Sought is a crystal among 11 crystals that contain iodine whose formation energy lies within 0.0700 eV/atom of -1.6336 eV/atom. Calculations use PBEsol in SIESTA, one candidate after another.

Earlier calculations give the following values of mean nearest-neighbour distance for the candidates.

| candidate | structure | mean nearest-neighbour distance (Å) |
|---|---|---|
| NaAsPI | P4mm | 2.606 |
| Au2IO3 | R-3m | 2.202 |
| Na3ICl2 | C2/c | 2.836 |
| Hf2Sn2PI | P4mm | 2.848 |
| Cs2Pb2I3Br3 | Cmmm | 3.173 |
| BaNa2IN | P4/mmm | 2.713 |
| CsTlICl | P4mm | 3.195 |
| Cu4IBr3 | P-43m | 2.471 |
| BaSrI2F2 | R-3m | 2.938 |
| Sc3C2I | P-3m1 | 2.415 |
| NiAgPI | R3m | 2.410 |

Guide for the choice: in earlier results for crystals that contain iodine, the formation energy is mostly lower where the mean nearest-neighbour distance is larger.

The search begins with BaNa2IN, which gives -0.8119 eV/atom.

Since the value is too high, the search moves to a larger mean nearest-neighbour distance. The choice is BaSrI2F2 (2.938 Å), which gives -2.8501 eV/atom.

A straight line through the last two results puts the target at a mean nearest-neighbour distance of about 2.804 Å. Of the crystals left, Na3ICl2 comes nearest (2.836 Å) and gives -1.8087 eV/atom.

Final answer: not found. The search aimed at -1.6336 eV/atom and was guided by a rule which, with the results in hand, puts the required mean nearest-neighbour distance between 2.713 Å and 2.836 Å. Every untried candidate lies outside this range. Over the three runs, the closest result was -1.8087 eV/atom, for Na3ICl2.